Which strain along [110] under uniaxial stress gives the wanted density for Sr2TiO4 (I4/mmm)

The density of Sr2TiO4 (I4/mmm) should come to 5.00 g/cm³, within 0.01 g/cm³. The question is which strain along [110] under uniaxial stress achieves this. Runs with PBEsol in CP2K 2026.2 are used to find out. Settings are fixed in advance. They are 0, +1.5, +3 and +4.5 %, and runs are possible at these only.

The first run is at +4.5 %. It gives 4.88 g/cm³.

So far the result is too low. Since stretching a crystal usually lowers its density, the search moves to +3 %. That run gives 4.93 g/cm³.

The last two runs suggest, on a straight line, a setting of about +0.9 %. The nearest available one is +1.5 %. At +1.5 %, the value is 4.97 g/cm³.

The last two runs define a straight line. It meets the target near +0.4 %. The run is made at 0 %, the nearest setting, and gives 5.00 g/cm³.

This is within the tolerance. The search ends.

This table repeats each run described above. The rows keep the original order.

| strain (%) | density (g/cm³) |
|---|---|
| 4.5 | 4.88 |
| 3 | 4.93 |
| 1.5 | 4.97 |
| 0 | 5.00 |